For In2SeS (P6_3mc), the pressure is sought at which the minimum optical phonon frequency equals 29.31 cm⁻¹ within a tolerance of 0.50 cm⁻¹. The calculations use PBE+D3(BJ) in VASP 6.6.1. At settings other than 0, 1, 2 and 4 GPa, no runs could be done.

The calculation at 1 GPa serves as a starting point and gives 24.05 cm⁻¹. Being too low, the result calls for a change of setting whose direction is not yet known. The run at 2 GPa gives 26.49 cm⁻¹. A straight line through the last two runs reaches the target at about 3.2 GPa. The nearest available setting is 4 GPa, which gives 29.18 cm⁻¹. This result is close enough to the target of 29.31 cm⁻¹, so the search stops here, after three runs in total.